SevenNet-0 calculations in SevenNet are used to identify, among 12 crystals of two elements, a crystal whose longitudinal speed of sound equals 5.889 km/s within 0.200 km/s. One candidate is calculated at a time. The table below lists the previously known mean atomic mass of each candidate.

| candidate | structure | mean atomic mass (u) |
|---|---|---|
| Fe3Ni2 | C2/m | 57.0 |
| HfO2 | rutile | 70.2 |
| LaY | P3m1 | 113.9 |
| FePd3 | Cu3Au type | 93.8 |
| ZrN | rock salt | 52.6 |
| MgAg | P3m1 | 66.1 |
| MoN | WC type | 55.0 |
| NbMo3 | P4/mmm | 95.2 |
| Co3Au | Cu3Au type | 93.4 |
| In2Cd | antifluorite | 114.0 |
| Co3Pd | P-6m2 | 70.8 |
| Y2O3 | P-3m1 | 45.2 |

The choice of candidates is guided by earlier results for crystals of two elements, in which those with a higher mean atomic mass mostly show a lower longitudinal speed of sound.

1. A value of 2.585 km/s is obtained for LaY, the first candidate.
2. The value falls short of the target, so a candidate with a lower mean atomic mass is chosen. For Fe3Ni2 (57.0 u), 4.902 km/s is obtained.
3. Since this result is too low, a crystal with a lower mean atomic mass is selected next: Y2O3, with 45.2 u, which gives 5.954 km/s.

The target of 5.889 km/s is thus met by this crystal, and no further candidates were examined.